**Finding the pressure at which Li2O (antifluorite) reaches a target volume per atom**

At which pressure does the volume per atom of Li2O (antifluorite) reach 8.47 Å³, within 0.04 Å³? Runs with PBE in the unnamed plane-wave code answer this. The choice is limited to -2, -1, 0, 1.8, 4.2, 9, 18 and 45 GPa, since calculations are possible at these settings and at no others.

Starting at 0 GPa, the result is 8.25 Å³. It is known that pressure lowers the volume per atom. Because the current value is too low, the next run used −2 GPa and obtained 8.47 Å³. Since the result is within the tolerance, the search ends.